**Crystals of space group Amm2: a search by density of states near the Fermi level**

Which of 8 crystals of space group Amm2 has a density of states near the Fermi level of 0.16 states/eV per atom, within 0.02 states/eV per atom? I calculate the density of states near the Fermi level with PBE in Quantum ESPRESSO 7.5, one candidate at a time.

Earlier calculations give the mean nearest-neighbour distance for each candidate, as listed here.

| candidate | mean nearest-neighbour distance (Å) |
|---|---|
| Ta2WMo3 | 2.73 |
| Nb3Ru2C2N3 | 2.19 |
| Ta2Nb3C2N3 | 2.24 |
| AlB3Sb2P2 | 2.14 |
| In4AsN3 | 2.26 |
| YScSb4 | 3.12 |
| Ga3InAsN3 | 2.05 |
| TiTaSi4 | 2.52 |

Earlier results for crystals of space group Amm2 show that those with a larger mean nearest-neighbour distance mostly have a higher density of states near the Fermi level. I use this to choose the next candidate.

I begin the search with Nb3Ru2C2N3 and obtain 0.43 states/eV per atom. Too high. The next candidate should have a smaller mean nearest-neighbour distance, so I pick Ga3InAsN3 (2.05 Å), which gives 0.09 states/eV per atom. I draw a straight line through the last two points and read off a mean nearest-neighbour distance of about 2.08 Å. Among those left, AlB3Sb2P2 (2.14 Å) is nearest, and I get 0.16 states/eV per atom. It matches the target of 0.16 states/eV per atom within the tolerance, so this is the crystal I was looking for.